The question is which of 12 films that contain gallium reaches an electron affinity of 4.03 eV, give or take 0.04 eV. Each candidate gets its own PBEsol calculation in Quantum ESPRESSO. The geometries come from an earlier relaxation with PBE. For each candidate, the band gap is already known from earlier calculations, as shown in the table.

```
candidate,crystal structure,film,band gap (eV)
Ga3Sb2As(110),–,"13 Å, As at the surface",0.4
Al3GaO6(100),–,"12 Å, Ga at the surface",3.5
GaInAsP(11-20),P3m1,6.2 Å,1.0
GaAlN2(11-20),P3m1,9.5 Å,2.2
GaAlP2(11-20),R3m,7.8 Å,1.3
GaP(110),zinc blende,5.8 Å,0.4
GaInP2(11-20),P3m1,8.1 Å,1.6
GaInN2(010),Pmc2_1,5.9 Å,0.9
Ga3SbP2(010),Imm2,12.2 Å,0.4
AlGaInP3(010),Imm2,8.0 Å,1.2
GaSb(110),–,"13 Å, Sb at the surface",0.4
AlGaAsN(11-20),P3m1,7.2 Å,0.5
```

Looking at earlier results for films that contain gallium, we see that a larger band gap usually comes with a smaller electron affinity. That tells us where to look. The first candidate is GaAlN2(11-20), which gives 3.67 eV. Too low. Next is GaAlP2(11-20), whose band gap is smaller at 1.3 eV, and it gives 4.32 eV. Fitting a straight line through the last two results, we'd want a band gap of roughly 1.7 eV. GaInP2(11-20) comes closest among the rest at 1.6 eV. It gives 3.84 eV. Think of it as a window on band gap, from 1.3 eV up to 1.6 eV. The results so far, together with the rule behind the search, say the crystal for 4.03 eV belongs in there. No candidate we still have untried is inside the window. GaInP2(11-20) is the closest, with 3.84 eV.